Selection of a crystal by density from crystals that contain lanthanum

Which of 12 crystals that contain lanthanum had a density of 5.87 g/cm³, to within 0.10 g/cm³, was determined by calculating one candidate at a time with MACE-MPA-0 in MACE 0.3.16. The table below gave the known mean atomic mass of each candidate.

<table>
<tr><th>candidate</th><th>structure</th><th>mean atomic mass (u)</th></tr>
<tr><td>KLaHfPbO6</td><td>F-43m</td><td>66.0</td></tr>
<tr><td>LaCrSi</td><td>P4/nmm</td><td>73.0</td></tr>
<tr><td>LiLaIn6</td><td>P4/mmm</td><td>104.3</td></tr>
<tr><td>LaScAs2O8</td><td>I-4m2</td><td>38.5</td></tr>
<tr><td>La3Al2GaO9</td><td>P-3m1</td><td>45.6</td></tr>
<tr><td>LaLuO3</td><td>P-3m1</td><td>72.4</td></tr>
<tr><td>LaY2AlO6</td><td>Pmn2_1</td><td>44.0</td></tr>
<tr><td>La5ScO9</td><td>Cm</td><td>58.9</td></tr>
<tr><td>KLaScHfO6</td><td>F-43m</td><td>49.7</td></tr>
<tr><td>LaTaSiGeO8</td><td>I-4m2</td><td>45.7</td></tr>
<tr><td>LaNi2B2C</td><td>I4/mmm</td><td>48.3</td></tr>
<tr><td>LaIrPb2O6</td><td>R-3</td><td>84.2</td></tr>
</table>

For crystals that contain lanthanum, earlier results showed that the density was mostly higher where the mean atomic mass was higher. The search made use of this.

LaY2AlO6 was calculated first and gave 5.09 g/cm³. A result that low called for a higher mean atomic mass. The next candidate, La5ScO9, with a mean atomic mass of 58.9 u, gave 6.05 g/cm³. A linear estimate through the last two results suggested a mean atomic mass near 56.1 u. The nearest remaining candidate, KLaScHfO6 at 49.7 u, yielded 5.85 g/cm³. This was the crystal that had been looked for, and the search ended.